The question is which of 12 crystals that contain bismuth reaches an effective electron mass of 0.346 mₑ, give or take 0.040 mₑ. Each candidate gets its own r2SCAN calculation in VASP 6.6.1. All structures had already been relaxed with rev-vdW-DF2 before these calculations.

Here is the band gap of each candidate, from earlier calculations:

| candidate | band gap (eV) |
|---|---|
| TaPb2BiO6 (Pmm2) | 1.6 |
| GeBi3SbSe7 (P3m1) | 0.4 |
| GeBi2Te3Se (R3m) | 0.4 |
| GeBi3SbS7 (P3m1) | 0.8 |
| Ba2TaBiO6 (Pmm2) | 2.1 |
| Sr2TaBiO6 (Pmm2) | 2.1 |
| SnBiSbTe4 (R3m) | 0.4 |
| TaSn2BiO6 (Pmm2) | 1.9 |
| GeBi2Sb2Te7 (P-3m1) | 0.4 |
| GeBi2Te4 (R-3m) | 0.7 |
| GeBi3SbTe7 (P3m1) | 0.5 |
| GeBi2Sb2S7 (P3m1) | 0.7 |

Earlier results for crystals that contain bismuth show that those with a larger band gap mostly have a larger effective electron mass. We can use that to guide the choice.

1. Starting with Ba2TaBiO6, the result is 1.176 mₑ.
2. Too high. Next is TaPb2BiO6, whose band gap is smaller at 1.6 eV, and it gives 0.559 mₑ.
3. Since the result is above the target, we pick GeBi3SbS7 with its smaller band gap of 0.8 eV. That gives 0.254 mₑ.

Think of it as a window on band gap, from 0.8 eV up to 1.6 eV. The results so far, together with the rule behind the search, say the crystal for 0.346 mₑ belongs in there. No candidate we still have untried is inside the window. GeBi3SbS7 is the closest, with 0.254 mₑ.